We vary the strain along [100] under uniaxial stress for Fe3Co (Cmmm). The goal is a volume per atom of 10.967 Å³, within 0.004 Å³. The calculations use PBEsol in VASP. The runs are limited to -0.8, 0, +0.8 and +1.6 %.

A first run at 0 % gives 10.940 Å³. Our value is too low. It is known that stretching a crystal usually gives it more volume. This points to +0.8 % as the next setting. With +0.8 %, the value is 10.967 Å³. The value lies within the tolerance. We stop after two runs.